Which of 10 crystals that contain lanthanum has a density of states near the Fermi level of 0.353 states/eV per atom, to within 0.020 states/eV per atom? We calculate the density of states near the Fermi level for one candidate at a time, using r2SCAN in Quantum ESPRESSO. The calculations were done on structures relaxed beforehand with a separate method, PBEsol.

We begin with the mean atomic mass, already known for each candidate and collected in the table.

```
candidate   structure  mean atomic mass (u)
LaS         rock salt                 85.48
LaZn        CsCl type                102.14
LaRu3Si2       P6/mmm                 83.05
LaCo2P2        I4/mmm                 63.74
La2CoPdSi4       Amm2                 69.44
LaC2           I4/mmm                 54.31
La3Ag        P6_3/mmc                131.15
LaNiPO         P4/nmm                 61.14
LaAg3Si2       P6/mmm                 86.45
LaSi2          I4/mmm                 65.03
```

To guide the choice, we use what earlier results for crystals that contain lanthanum show, namely that a higher mean atomic mass usually comes with a higher density of states near the Fermi level.

The first candidate is LaZn, and its density of states near the Fermi level comes out as 0.904 states/eV per atom. We are above the target and therefore move to a lower mean atomic mass. For LaC2, at 54.31 u, we find 0.284 states/eV per atom. The straight line through the two latest results meets the target at a mean atomic mass of about 59.63 u. Among the remaining crystals LaNiPO, with 61.14 u, is closest, and its result is 0.339 states/eV per atom. We have therefore found the crystal we were looking for, after three runs in total.